The question is which biaxial strain in the (11-20) plane gives HfWN (P31m) a density of 14.917 g/cm³, within a tolerance of 0.020 g/cm³. Each step is a calculation with SevenNet-0, carried out in SevenNet 0.13.0. Runs are available at 0, +0.8, +1.6 and +2.4 % and at no other settings.

Starting at 0 %, the calculation returns 15.120 g/cm³. So far the result is too high. Physics offers a guide here: stretching a crystal usually lowers its density. Following that hint, the next run uses +1.6 % and yields 14.918 g/cm³. The run at +1.6 % gives 14.918 g/cm³, close enough to 14.917 g/cm³. The search is complete.